At which strain along [010] under uniaxial stress does the transverse strain of WP2 (C2/m) reach -0.267 %, within 0.060 %? We answer this with PET-MAD-S 1.6 calculations in UPET 0.3.1. Calculations are available only at -3, -1.5, +1.5 and +3 %.

A first calculation at +3 % yields -0.541 %.

The result so far is too low. Given that a crystal that is stretched in one direction usually shrinks across it, +1.5 % is run next and yields -0.263 %. This is within tolerance of the target, and no further runs are needed.